The question here is at which biaxial strain in the (010) plane the minimum direct gap of AlAgSeS (Cc) reaches 1.60 eV, within 0.01 eV. Calculations with PBEsol+D3(BJ) in SIESTA 5.4.2 answer it. Before these calculations, the structures were relaxed with PBE, which is a different method from the one used for the values here. One thing to be aware of is that the setting cannot be varied freely. Runs are possible at -1.5, -0.75, 0, +0.75 and +1.5 % and at no other values.

A first run at 0 % gives 1.54 eV. Since the result falls short and one run says nothing about the direction, the next step is simply a test at -0.75 %. That gives 1.57 eV. A straight line through the last two runs reaches the target at about -1.50 %. The nearest setting available is -1.5 %, which gives 1.60 eV. This is close enough to the target of 1.60 eV, and the search ends after three runs.